# Screening crystals that contain zinc by band gap

Using r2SCAN in the unnamed code, we calculate the band gap of 12 crystals that contain zinc one at a time until one lies within 0.1 eV of 1.3 eV. Structure relaxation was done separately, with LDA, before these runs.

For guidance we use the mean atomic mass, which is known for all candidates:

| candidate | mean atomic mass (u) |
|---|---|
| ZnCd2Te2Se (Imm2) | 104.1 |
| Zn7CuC2 (P4/mmm) | 54.5 |
| ZnBi (Pbca) | 137.2 |
| Mg2ZnCdO4 (P3m1) | 36.3 |
| Mn6ZnGeC2 (P4/mmm) | 49.2 |
| ZnIn2SiO6 (I4/m) | 41.9 |
| ZnBe5O6 (Cm) | 17.2 |
| ZnPt2Se3 (P-3m1) | 115.4 |
| Zn3BeCd4Te8 (Pm) | 104.7 |
| Zn3CuO4 (C2/m) | 40.5 |
| MnZnS2 (P4/mmm) | 46.1 |
| CaZnO2 (P3m1) | 34.4 |

Within crystals that contain zinc, earlier results show that the band gap is mostly smaller when the mean atomic mass is higher. Candidates are chosen with this in mind. For ZnBi, the first candidate, the calculation gives 0.0 eV. This is too low, so the next candidate has a lower mean atomic mass: ZnCd2Te2Se, with 104.1 u. It gives 1.3 eV. The result matches the target of 1.3 eV, so this is the crystal sought. The search ends after two runs.